We want a crystal with an elastic constant C13 of 67.4 GPa, within 4.0 GPa, from a list of 13 crystals of space group P3m1. Method: SevenNet-l3i5, program: SevenNet, one candidate per run. Earlier calculations give the mean nearest-neighbour distance for all candidates, collected in this table.

\begin{tabular}{lr}
\hline
candidate & mean nearest-neighbour distance (Å) \\
\hline
MgHg2SeS2 & 2.576 \\
Zn3CdSe2S2 & 2.444 \\
YScTi2O6 & 2.110 \\
CdSnN2 & 2.120 \\
Si3Sn4C & 2.418 \\
TaSi2C3 & 1.941 \\
Zn4TeSeS2 & 2.422 \\
ZnHgAsBr & 2.595 \\
TiNbCo8Mo2 & 2.457 \\
Si7GeC8 & 1.902 \\
Zr2HfPb3O9 & 2.131 \\
YAgSe2 & 2.740 \\
Cd6TeSe2S3 & 2.622 \\
\hline
\end{tabular}

In earlier results for crystals of space group P3m1, those with a larger mean nearest-neighbour distance mostly showed a lower elastic constant C13. So we lean on the mean nearest-neighbour distance when choosing.

1. YScTi2O6 goes first and gives 98.5 GPa.
2. The last result is above the target, so the search moves to a larger mean nearest-neighbour distance. Si3Sn4C, with 2.418 Å, gives 35.8 GPa.
3. Below target. Next is Zr2HfPb3O9, with a smaller mean nearest-neighbour distance (2.131 Å). Result: 71.5 GPa.

After three runs, the search ends without a suitable crystal. By the guiding rule and what we've computed, its mean nearest-neighbour distance should lie between 2.131 Å and 2.418 Å. No untried candidate does. The best we got was 71.5 GPa, for Zr2HfPb3O9.